This search targets a lattice parameter a of 6.42 Å (within 0.02 Å) for AlGa3S6 (R3) by varying the share of Ga replaced by In. All runs use PET-OMat-S+D3(BJ) in UPET. Only the settings 0, 33.3, 66.7 and 100 % could be computed, so the answer has to be chosen from among them.

My first run, at 66.7 %, gives 6.35 Å. Since the result is too low and one run does not indicate the direction, I add a run at 0 %, which gives 6.12 Å. Drawing a straight line through the two most recent results, I place the target at about 87 %. The calculation at 100 %, the closest setting available, yields 6.46 Å. The search ended without a match. Between the adjacent settings 66.7 % and 100 %, the result passes through 6.42 Å, but neither run falls within the tolerance. Of the two, 100 % comes closest with 6.46 Å. Interpolating linearly, I estimate that the target corresponds to about 88 %.